For CdHgSeS (R3m), the pressure is sought at which the volume per atom equals 26.08 Å³ to within 0.08 Å³. The runs are done with PBEsol in GPAW. The available settings are limited to 0, 1, 2 and 4 GPa.

The run at 0 GPa comes first and gives 26.77 Å³. So far the value was too high. The next setting, 2 GPa, lies on the side indicated by the fact that pressure lowers the volume per atom. Its result was 25.90 Å³. The target lies between the results at 0 GPa and 2 GPa, so the next run is at 1 GPa. It gives 26.32 Å³. Settings 1 GPa and 2 GPa are neighbours, and the target of 26.08 Å³ lies between their results. Neither result falls within the tolerance. The closest is 2 GPa, with 25.90 Å³. A linear interpolation between the two reaches the target at about 1.6 GPa.

The following table gives every run described above, in order of execution.

```
pressure (GPa)  volume per atom (Å³)
0                              26.77
2                              25.90
1                              26.32
```